The biaxial strain in the (100) plane at which WMoN2 (Pmc2_1) reaches a target in-plane stress

We ask at which biaxial strain in the (100) plane the in-plane stress of WMoN2 (Pmc2_1) reaches -24.27 GPa, within 2.00 GPa. We answer this with r2SCAN calculations in the unnamed code. Calculations are available only at -3, -1.5, +1.5 and +3 %.

We start at -1.5 %. This gives -12.21 GPa. The current result is too high. It is known that more stretching needs more tensile stress. This points to -3 %, which yields -25.32 GPa. The target, -24.27 GPa, is thus met within the tolerance. In total the search took two runs.